## Selecting from crystals that contain indium by band gap

Among 13 crystals that contain indium, we look for one whose band gap equals 0.597 eV to within 0.100 eV. The band gap is calculated with B3LYP in VASP, one candidate after another. The starting point for these calculations was a set of structures already relaxed with PBE. As a guide, the following table gives the known mean atomic mass of each candidate.

```
candidate           mean atomic mass (u)
In4Sb3As (Cm)                     112.44
ScInCu2O4 (P-3m1)                  43.86
AlIn5N6 (P3m1)                     57.09
AlInN2O8 (C2)                      24.82
Sc2GaInO6 (P-3m1)                  37.04
Sc6AlInN8 (Pm)                     32.72
Ga3InAs3P (Pmm2)                   72.47
YSc2Al2InN6 (C2)                   35.97
In8SbAsP6 (Cm)                     81.32
AlGaIn2As4 (P-42m)                 78.25
ScInN2 (Pna2_1)                    46.95
ScInCu2O4 (P2/m)                   43.86
InSb (wurtzite)                   118.29
```

Earlier results for crystals that contain indium show that those with a higher mean atomic mass mostly have a smaller band gap, and this guides our choice among the candidates. Beginning with ScInN2, we find a band gap of 3.488 eV. As the last result is too high, we pick In4Sb3As, whose mean atomic mass of 112.44 u is higher, and find 0.402 eV. Since the value is too low, the search turns to a lower mean atomic mass, choosing AlGaIn2As4 (78.25 u). It gives 1.173 eV. Since the result is too high, In8SbAsP6 comes next. Its mean atomic mass of 81.32 u is higher. The calculation gives 0.575 eV. That falls within the tolerance, so the search ends here with this crystal after four runs.